# Finding the biaxial strain in the (111) plane at which ScS (rock salt) reaches a target Fermi velocity

Using GPAW with r2SCAN, we search for the biaxial strain in the (111) plane that gives ScS (rock salt) a Fermi velocity of 7.299 ×10⁵ m/s, accepting any result within 0.020 ×10⁵ m/s of this value. The setup permits computations at 0, +1.5, +3 and +4.5 %, and no further settings are included in the series.

Starting at 0 %, we obtain 7.476 ×10⁵ m/s. The extreme setting used in the first run produced a value that was too high, which leaves only one side of the range open. The run with +3 % follows and gives 7.198 ×10⁵ m/s.

Drawing a straight line through the two most recent results, we estimate that the target is reached near +1.9 %. We therefore run at +1.5 %, the closest available setting, and obtain 7.291 ×10⁵ m/s. The target of 7.299 ×10⁵ m/s is thus met within the tolerance, which concludes the search.